Here is a search problem. Which of these 13 crystals of space group Imm2 has a maximum zone-centre phonon frequency without LO shift of 294.1 cm⁻¹ to within 20.0 cm⁻¹? We answer it with VASP 6.6.1 at the PBEsol level, one candidate after another. Here is the bulk modulus of each candidate, taken from earlier calculations.

```
candidate    bulk modulus (GPa)
Al3In2As3P2               70.37
B3PN2                    272.07
Al2GaP2N                 107.41
In2Se2S                   23.79
CuSi2P3                  104.77
AlIn2Sb3                  46.36
Al4GaAs5                  71.79
AlIn2As3                  60.89
AlIn2P3                   73.00
MgCd4Se4S                 53.26
MgZn2Se3                  58.43
B3AsP2                   159.72
Cd4HgTe5                  40.79
```

This trend holds for crystals of space group Imm2 in earlier results: a higher bulk modulus mostly comes with a higher maximum zone-centre phonon frequency without LO shift. It helps us decide which candidate to try.

Our first calculation is for MgCd4Se4S, and it gives a maximum zone-centre phonon frequency without LO shift of 328.1 cm⁻¹.

Since the result exceeds the target, the next candidate has a lower bulk modulus. This is Cd4HgTe5 (40.79 GPa), which gives 154.1 cm⁻¹.

Being below the target, the result points to a higher bulk modulus. For AlIn2Sb3 (bulk modulus 46.36 GPa), the calculation gave 300.0 cm⁻¹.

This crystal meets the target, and we have found it after three runs.